**Finding the biaxial strain in the (001) plane that gives ZnGeN2 (Pna2_1) a chosen band gap**

The task here is to find the biaxial strain in the (001) plane that brings the band gap of ZnGeN2 (Pna2_1) to 1.66 eV, with a tolerance of 0.03 eV. The answer comes from calculations with PBE+D3+U using VASP. Calculations are available only at the following settings: 0, +1.5, +3 and +4.5 %.

We start at +3 % and obtain 1.88 eV. The value is too high. Since one run cannot tell us in which direction to move, we try a second setting, +4.5 %, and obtain 1.67 eV. That is close enough to 1.66 eV, and the search stops after two runs.